Volume per atom of GePbC2 (P-4m2) as a function of strain along [110] under uniaxial stress

This search finds the strain along [110] under uniaxial stress that brings the volume per atom of GePbC2 (P-4m2) to 14.90 Å³, with a tolerance of 0.01 Å³. All runs were done with PBE+D3 in CP2K. Keep in mind that the calculations are available at -2, -1, 0, +1 and +2 % and at no other settings.

The first run, at 0 %, gives 15.03 Å³. The current value is too high, and stretching a crystal usually gives it more volume. This points to -1 % as the next setting. The run gives 14.96 Å³.

The last two runs suggest, by a straight line, a setting of about -1.9 %. At -2 %, the closest available, the result is 14.90 Å³. That meets the target within the tolerance, which ends the search after three runs.